### Screening of crystals of three elements for a given transverse speed of sound

The goal is a crystal with a transverse speed of sound of 2.37 km/s, within 0.10 km/s. The candidates are 10 crystals of three elements. We compute them one after another with PET-OMat-S in UPET 0.3.1. The mean atomic mass is already known for every candidate, as listed below.

| candidate | mean atomic mass (u) |
|---|---|
| NbW3Si8 (Immm) | 72 |
| HgCdSe2 (R3m) | 118 |
| CoNiPt2 (Pmmm) | 127 |
| Al6CoCu2 (P-3m1) | 39 |
| Pb7TeSe6 (C2/m) | 147 |
| MnFeRh2 (Heusler) | 79 |
| VMoN2 (Pmm2) | 44 |
| AlCu2Pt (R-3m) | 87 |
| Hf2W3Si10 (C2/m) | 79 |
| CoCuRu (Imm2) | 75 |

The choice of candidates follows a trend in earlier results for crystals of three elements. There, a higher mean atomic mass mostly comes with a lower transverse speed of sound.

We start with VMoN2, which gives 5.05 km/s. Since the value is above the target, we try CoNiPt2, with a higher mean atomic mass of 127 u. This gives 2.44 km/s. This lies within the tolerance, so this crystal is the one looked for.